## Selection from crystals of space group P3m1 by band gap

Among 15 crystals of space group P3m1, one with a band gap of 1.21 eV, within 0.09 eV, was to be found. Candidates were calculated one at a time with LDA in CP2K. Before these calculations, the structures were relaxed with PBE. Below, each candidate is given with its mean atomic mass, which was known in advance.

```
candidate,mean atomic mass (u)
ScAl2BN4,20.7
AlInCu2O4,41.6
InNiCu,79.0
AlGaBN3,24.9
GaAlP2,39.7
MgZnSeS,50.2
In3AsP2,80.2
YScInN3,48.5
AlIn2AsP2,65.6
Si3SnC4,31.4
Zr3Si5C8,31.9
AlGa2P3,43.2
Cd2SeS,84.0
AlGaInN3,42.3
V3Co2NiSi3,46.0
```

The candidates were chosen with the help of earlier results for crystals of space group P3m1, in which a higher mean atomic mass mostly goes together with a smaller band gap.

For InNiCu, the first candidate, the band gap came out as 0.00 eV.

Too low a result was obtained, and the next candidate, YScInN3, was picked for its lower mean atomic mass of 48.5 u. Its result is 1.08 eV.

From a straight line through the last two results, a mean atomic mass of about 44.8 u would be needed. V3Co2NiSi3, with 46.0 u, is the closest of those left and gave 0.00 eV.

The rule of thumb did not hold for V3Co2NiSi3: its result lies further from the target. So more than the mean atomic mass counts, and further candidates were calculated. To bring the result up, ScAl2BN4 was taken next, as its mean atomic mass of 20.7 u is lower. It gave 2.26 eV.

A linear estimate from the last two results places the target at a mean atomic mass of about 32.5 u. The nearest remaining candidate is Zr3Si5C8, at 31.9 u, which gave 0.73 eV.

The last two results, joined by a straight line, reach the target at a mean atomic mass of about 28.4 u. The candidate nearest to this, Si3SnC4 (31.4 u), gave 1.16 eV.

The target of 1.21 eV is met within the tolerance, so this crystal is the one that was sought.